# Selection by effective electron mass within crystals of space group R3m

This section reports on a search among 9 crystals of space group R3m for one with an effective electron mass of 0.31 mₑ, with a tolerance of 0.01 mₑ. Each candidate is calculated in turn with PBE+D3 in CP2K 2026.2. Structural relaxation had been carried out in advance with PBEsol, and the resulting geometries were used as given. The table below records the band gap of the candidates, taken from earlier calculations.

```json
[
  {"candidate": "Na2Li2SeO", "band gap (eV)": 1.596},
  {"candidate": "Si3SnO8", "band gap (eV)": 3.177},
  {"candidate": "Al3GaIn3P7", "band gap (eV)": 1.011},
  {"candidate": "ZnSiN2", "band gap (eV)": 0.919},
  {"candidate": "AlInCdO4", "band gap (eV)": 1.069},
  {"candidate": "Al5SbAs3P", "band gap (eV)": 0.492},
  {"candidate": "Al5As4P", "band gap (eV)": 1.474},
  {"candidate": "Na2Li2SO", "band gap (eV)": 2.268},
  {"candidate": "Cd5SeS4", "band gap (eV)": 0.765}
]
```

For crystals of space group R3m, a larger band gap has mostly been accompanied by a larger effective electron mass in earlier results. This relation is used to direct the search. The search started from Cd5SeS4, for which the calculated effective electron mass is 0.11 mₑ. Since the value falls short of the target, the next candidate was chosen with a larger band gap. This is Na2Li2SeO, at 1.596 eV, and the result was 0.31 mₑ. This crystal is therefore the one sought, and the search is concluded after two runs.